Which of 12 chlorine-doped crystals has a substitution energy of 1.9 eV, within 0.2 eV? To answer this, candidates are calculated one after another with r2SCAN in VASP.

The table below lists the distance to the site's neighbours of every candidate, taken from earlier calculations.

```
candidate    crystal structure                      defect  mean distance to neighbours (Å)
Li3AsO4                 Pmn2_1  Cl-doped, cell of 32 atoms                             2.32
PtBiTe                   P2_13  Cl-doped, cell of 24 atoms                             2.86
Cd3Hg3Se4S2               P3m1  Cl-doped, cell of 36 atoms                             2.93
TiMoP2                    Imm2  Cl-doped, cell of 36 atoms                             2.54
MgCr5Se8                 F-43m  Cl-doped, cell of 28 atoms                             2.58
Mg6TeSe3S2                P3m1  Cl-doped, cell of 48 atoms                             2.66
Cd4Te3Se                  Pmm2  Cl-doped, cell of 32 atoms                             2.86
Na4SeSO8                  F222  Cl-doped, cell of 28 atoms                             2.68
Ba2SrSn3O9               P-3m1  Cl-doped, cell of 30 atoms                             2.53
AlCuSe2                  I-42d  Cl-doped, cell of 32 atoms                             3.02
MoB2                    P6/mmm  Cl-doped, cell of 24 atoms                             2.39
MgZnTe2                  P-4m2  Cl-doped, cell of 32 atoms                             2.83
```

For chlorine-doped crystals, earlier results show that a larger distance to the site's neighbours mostly goes with a lower substitution energy, and the choice of candidates followed this trend.

The first calculation, for Cl-doped Mg6TeSe3S2, gives 1.5 eV.

This is too low, so a crystal with a smaller distance to the site's neighbours is next: Cl-doped MgCr5Se8, whose distance to the site's neighbours is 2.58 Å. It gives −0.5 eV.

The result of Cl-doped MgCr5Se8 goes against the rule of thumb and lies further from the target, so the distance to the site's neighbours does not explain everything. The search continues. Since the value is too low, the next candidate is Cl-doped Li3AsO4, with a smaller distance to the site's neighbours of 2.32 Å. Its result is 3.6 eV.

A linear estimate from the last two results points to a distance to the site's neighbours of about 2.43 Å. The closest remaining candidate is Cl-doped MoB2, with 2.39 Å, which gives 4.5 eV.

Cl-doped MoB2 moves the result away from the target instead of closer, so other factors besides the distance to the site's neighbours matter. The search goes on. Since the value is too high, the next candidate is Cl-doped TiMoP2, with a larger distance to the site's neighbours of 2.54 Å. Its result is 1.8 eV.

This crystal is therefore the one the search was looking for.